### The biaxial strain in the (0001) plane at which Ti (hcp) reaches a desired density

This search asks which biaxial strain in the (0001) plane gives Ti (hcp) a density of 4.733 g/cm³, to within 0.007 g/cm³. Each step is a PBE calculation in VASP. Each candidate setting must come from this list: -2.4, -1.6, -0.8 and 0 %.

Starting at 0 %, we get 4.596 g/cm³.

The current value is too low. It is known that stretching a crystal usually lowers its density, so the search shifts to −1.6 % and finds 4.687 g/cm³.

Drawing a straight line through the two latest points puts the target near −2.41 %. At −2.4 %, the nearest setting we can use, the value is 4.735 g/cm³.

This one is within the tolerance, and the search finishes.